Adjusting biaxial strain in the (100) plane to reach a chosen minimum direct gap in SrTaNO2 (I4/mcm)

For SrTaNO2 (I4/mcm), I searched for the biaxial strain in the (100) plane that brings the minimum direct gap to 0.929 eV ± 0.006 eV. All runs used PBEsol in the unnamed plane-wave code. I can only run calculations at the following settings: 0, +1.5, +3 and +4.5 %.

I began with a run at 0 %, which gave 0.824 eV.

Because the first result was too low at the extreme setting, only one side of the range is left to search. I took +1.5 % next and obtained 0.889 eV.

The linear estimate from the two latest runs is +2.4 %. Taking the nearest setting, +3 %, I obtained 0.925 eV.

The result lies within the tolerance of the target, so no further runs are needed.